Search over thickness of a film with (110) faces for a chosen net spin moment per atom of Fe (bcc)

Target: a net spin moment per atom of 2.682 μB for Fe (bcc), within 0.020 μB. Calculations with PBE in SIESTA search over thickness of a film with (110) faces. Runs can be made at 4, 8, 12 and 16 Å and at no other settings.

Starting at 16 Å gives 2.377 μB.
The first run used the extreme setting and gave a value that is too low, so only settings on one side remain. The next is 8 Å, which gives 2.546 μB.
The step helped but fell short. A run further on, at 4 Å, yields 2.682 μB.
That is close enough to 2.682 μB, within tolerance, so no further run is made.